The task is to find the biaxial strain in the (010) plane that gives Zr2SiGeO8 (Pmmm) a density of 5.275 g/cm³ within 0.007 g/cm³. Each run is a PBEsol calculation in Quantum ESPRESSO. The set of possible settings is fixed: -1.5, -1, -0.5 and 0 %.

A first calculation at 0 % returns 5.227 g/cm³.

So far the value is too low. The next setting follows from the fact that stretching a crystal usually lowers its density, which points to −1 %. Its result is 5.315 g/cm³.

Linearly, the last two runs point to about −0.55 %. The nearest setting is −0.5 %, and the calculation there gives 5.271 g/cm³.

With this result inside the tolerance, the search is complete after three runs.